How the biaxial strain in the (010) plane can be chosen to give LaFeO3 (Pnma) a required volume per atom

In this example we ask at which biaxial strain in the (010) plane the volume per atom of LaFeO3 (Pnma) reaches 11.38 Å³, within 0.02 Å³. We answer the question with calculations using PBEsol in VASP 6.6.1. It should be kept in mind that runs are possible at 0, +0.75, +1.5 and +2.25 % and at no other settings.

The first run, at 0 %, gives 11.18 Å³. The current value is too low. From physics we expect the following: stretching a crystal usually gives it more volume. Following this, we continue with +0.75 % and obtain 11.28 Å³. If we draw a straight line through the last two runs, it meets the target at roughly +1.50 %. We therefore take the nearest available setting, +1.5 %, and obtain 11.39 Å³. The result meets the target of 11.38 Å³ within the tolerance, and no further runs are needed.